Calculations with PET-OMAD-S in UPET 0.3.1 are used to determine the biaxial strain in the (0001) plane at which the in-plane stress of Si2GeC (P3m1) equals 0.94 GPa, within a tolerance of 0.20 GPa. Each run must use one of the following settings: -1, -0.5, +0.5 and +1 %.

A first calculation is made at -0.5 %. The result is -0.71 GPa. Because the current value is too low and more stretching needs more tensile stress, the setting is moved accordingly. The run at +1 % gives 1.47 GPa. A straight line through the last two runs reaches the target at about +0.64 %. The nearest available setting is +0.5 %, which gives 0.84 GPa. This agrees with the target of 0.94 GPa within the tolerance, which concludes the search after three runs.